Calculations (PBE, VASP) are used to find at which biaxial strain in the (100) plane the volume per atom of Ti3NbO8 (P2/m) equals 10.86 Å³, to within 0.03 Å³. Calculations can be carried out at -3, -1.5, 0, +1.5 and +3 % and at no other settings.

Run 1, at 0 %: 11.02 Å³. The value so far is too high. Since stretching a crystal usually gives it more volume, the next setting was taken on the side this indicates: -3 %, which gave 10.73 Å³. The linear estimate is about -1.7 %. Nearest setting: -1.5 %. Result: 10.88 Å³. The value is within the tolerance, and the search was stopped here, after three runs.